Finding the strain along [001] under uniaxial stress that gives SiO2 (rutile) a set minimum optical phonon frequency

The minimum optical phonon frequency of SiO2 (rutile) depends on the strain along [001] under uniaxial stress. We look for the setting that gives 232 cm⁻¹, within 1 cm⁻¹. Each run uses PBEsol in VASP 6.6.1. We restrict the search to the settings we can compute, which are 0, +1.5, +3 and +4.5 %.

The search starts at 0 %, with a result of 217 cm⁻¹. With the first run placed at the extreme end of the range and its result too low, the search could only move in one direction. +3 % was therefore tried next, giving 226 cm⁻¹.

The last two runs give a linear estimate of about +5.0 %. We choose +4.5 %, the closest setting, and find 231 cm⁻¹. Target met: +4.5 % yields 231 cm⁻¹. This takes three runs.